The volume per atom of GaMo3 (Pm-3n) is to be brought to 14.49 Å³, within 0.01 Å³. The required pressure is found by runs with LDA, done in SIESTA. Calculations can be carried out at 0, 1.5, 3 and 4.5 GPa, and at no other settings.

At 0 GPa, a first value of 14.66 Å³ is obtained. 3 GPa is chosen next. The reason is that the current value is too high and pressure lowers the volume per atom. The run at 3 GPa gives 14.49 Å³. The tolerance is met, so no further runs are needed.